# Searching crystals of three elements for a wanted maximum zone-centre phonon frequency without LO shift

We have 12 crystals of three elements. We want one with a maximum zone-centre phonon frequency without LO shift of 238.4 cm⁻¹, give or take 20.0 cm⁻¹. Each candidate is calculated in turn, using PET-OMAD-S in UPET.

Earlier calculations give the volume per atom of each candidate. They are listed below.

\begin{tabular}{lrr}
\hline
candidate & structure & volume per atom (Å³) \\
\hline
HfGe5N8 & Pm & 13.1 \\
Ta3Si2Ge4 & C222 & 15.3 \\
GeSnS4 & I-4 & 25.5 \\
Ta2NbC3 & P-3m1 & 11.0 \\
GaCu6Si & Pmm2 & 11.8 \\
ZrTaN2 & P-6 & 11.9 \\
Zn4CdS5 & I-4m2 & 20.2 \\
LiHgP & half-Heusler & 18.5 \\
V6AsN2 & P312 & 12.0 \\
Ge9Sn4Pb3 & P3m1 & 28.9 \\
Al2SbP & P-4m2 & 24.4 \\
La2AlSi & Amm2 & 26.5 \\
\hline
\end{tabular}

Among crystals of three elements, a larger volume per atom mostly goes with a lower maximum zone-centre phonon frequency without LO shift. This guides our choice. First up: ZrTaN2. We get a maximum zone-centre phonon frequency without LO shift of 712.8 cm⁻¹. Above the target, so the next candidate should have a larger volume per atom. GeSnS4, at 25.5 Å³, gives 382.1 cm⁻¹. Since the value exceeds the target, the next candidate should have a larger volume per atom. This is Ge9Sn4Pb3, at 28.9 Å³, which yields 249.8 cm⁻¹. So this is the crystal that matches the target of 238.4 cm⁻¹. The search ends.